The question here is which strain along the line at right angles to a shortest lattice vector under uniaxial stress gives HfSnTe2S2 (single layer) a mean nearest-neighbour distance of 2.629 Å, within 0.001 Å. I calculated it with PBEsol in VASP. The only settings available for runs are -3, -1.5, 0, +1.5 and +3 %.

I began with +3 % and got 2.643 Å. The result so far is too high. Since stretching a crystal usually moves its atoms apart, I moved to 0 %, which gives 2.639 Å. I kept going the same way, to −3 %, and got 2.629 Å. That is close enough to 2.629 Å, so I ended the search here.